Screening crystals of two elements by minimum direct gap

Goal of this workflow: among 11 crystals of two elements, find one whose minimum direct gap is within 0.2 eV of 5.3 eV. The candidates are calculated one at a time in PySCF at the revPBE level. The geometries going into these calculations come from a prior relaxation with PBEsol. Each candidate's mean atomic mass is available from the outset and is listed below.

```
candidate,structure,mean atomic mass (u)
AlAs,zinc blende,51
HfO2,P4_2/nmc,70
GeO2,P3_221,35
SrS,rock salt,60
ZnS,zinc blende,49
SiGe,P-6m2,50
RuSi,P2_13,65
SiO2,rutile,20
BaSe,rock salt,108
SiO2,I-42d,20
TiO2,P3_221,27
```

Among crystals of two elements, a higher mean atomic mass has mostly gone with a smaller minimum direct gap in earlier results, and the search uses this to choose candidates.

For TiO2, the first candidate, we get 3.5 eV.

Too low, so we pick a candidate with a lower mean atomic mass. SiO2 (rutile) has 20 u and gives 5.3 eV.

This is the crystal we were looking for, and the search ends here.